Runs in SIESTA 5.4.2 with PBEsol are used to find the pressure at which the density of GeSn2C (P-4m2) comes to 6.0 g/cm³, to within 0.1 g/cm³. Runs are possible only at 0, 2, 4 and 6 GPa.

At 6 GPa, the first calculation gives 6.5 g/cm³. 2 GPa is tried next because the value so far is too high and pressure raises the density. The result is 6.2 g/cm³. On a linear estimate the target lies at about -0.7 GPa. The nearest setting that can be used is 0 GPa. It gives 6.0 g/cm³. This is close enough, and the search ends.

Each run is listed below in the order it was done.

```
pressure (GPa)  density (g/cm³)
6                           6.5
2                           6.2
0                           6.0
```